## A target minimum direct gap among crystals of two elements

The task is to find, among 10 crystals of two elements, one whose minimum direct gap is 1.70 eV, within 0.20 eV. Candidates are calculated one after another with r2SCAN+D3(BJ) in GPAW. Before these calculations, the structures were relaxed with PBE.

For each candidate, the mean atomic mass is known in advance:

```
candidate,structure,mean atomic mass (u)
SnO2,P3_221,50.2
Al2O3,R-3c,20.4
ZnSe,wurtzite,72.2
SiO2,P3_221,20.0
AlP,wurtzite,29.0
SnO2,R32,50.2
AlH3,R-3c,7.5
InP,wurtzite,72.9
AlSb,wurtzite,74.4
GaP,wurtzite,50.3
```

For crystals of two elements, earlier results show that the minimum direct gap is mostly smaller where the mean atomic mass is higher. We let this guide the search. The calculation for SnO2 (R32), our first candidate, gives a minimum direct gap of 2.65 eV. The last value is too high. A higher mean atomic mass points to ZnSe, at 72.2 u, which gives 1.75 eV. This is the crystal we were looking for, so the search ends here.